### Searching crystals of space group R-3 for a wanted band gap

Which of 11 crystals of space group R-3 has a band gap of 2.27 eV, within 0.10 eV? We calculate the band gap for one candidate at a time, with mBJ in VASP. All structures had first been relaxed with a separate method, PBE.

For guidance we use the mean atomic mass, which is known for all candidates:

| candidate | mean atomic mass (u) |
|---|---|
| ScAlO3 | 24 |
| NaSbO3 | 39 |
| Al2O3 | 20 |
| MgSnB2O6 | 26 |
| CaSnB2O6 | 28 |
| Tl6SeO6 | 108 |
| MnSnO3 | 44 |
| Tl6TeO6 | 112 |
| SrSnB2O6 | 32 |
| Li16Nb2N8O | 16 |
| LiNbO3 | 30 |

In earlier results for crystals of space group R-3, the band gap mostly falls as the mean atomic mass rises, so a higher mean atomic mass points to a smaller band gap. This guides our choice.

Candidate one is NaSbO3, and its band gap is 4.59 eV. Too high. We pick a crystal with a higher mean atomic mass, Tl6SeO6 (108 u), and get 2.22 eV. That matches 2.27 eV closely enough, and we have found our crystal.